### A target Debye temperature among crystals of three elements

Which of 11 crystals of three elements has a Debye temperature of 221.25 K, within 10.00 K? Candidates are calculated one at a time with PET-OMat-S using UPET 0.3.1. The following values of the mean nearest-neighbour distance were calculated earlier. There is one per candidate.

```
candidate,structure,mean nearest-neighbour distance (Å)
V2ReW,Heusler,2.649
LaIn2Ni,Cmmm,2.779
MnNi6Pt5,P4/mmm,2.606
ZrTaC2,P-3m1,2.278
V6WN7,R-3,2.025
SrNbO3,cubic perovskite,2.214
Fe2Co3Pt,P-3m1,2.453
CoNi6Pt,P4/mmm,2.486
Zr2TaP3,I4/mmm,2.574
ZrTa3Si4,Pmmm,2.639
Hf3V2N5,Immm,2.161
```

The choice of candidate relies on earlier results for crystals of three elements. In those results, the Debye temperature is mostly lower where the mean nearest-neighbour distance is larger.

The first crystal tried is MnNi6Pt5, with a Debye temperature of 330.64 K. This lies above the target. Next is LaIn2Ni, whose mean nearest-neighbour distance is larger, at 2.779 Å. Its result is 219.17 K. This crystal reaches 221.25 K within the tolerance. The search stops here.